The aim was to find the biaxial strain in the (001) plane at which the band gap of MgO (rock salt) reached 5.249 eV, within 0.020 eV. This was determined by calculations with r2SCAN in VASP. The calculations were restricted to 0, +1, +2 and +3 %, and no other settings were available.

The initial setting was 0 %, for which 5.729 eV was obtained. Because the opening run sat at an extreme of the range and its result exceeded the target, the search continued from the one side left open. Setting +1 % was tried next and yielded 5.572 eV.

A linear estimate put the target at approximately +3.1 %. The closest setting that could be used was +3 %, where the result was 5.255 eV. This value satisfied the tolerance set for the target, and the search finished after three runs in total.

The runs were made in the order shown in the table below.

```
strain (%)  band gap (eV)
0                   5.729
1                   5.572
3                   5.255
```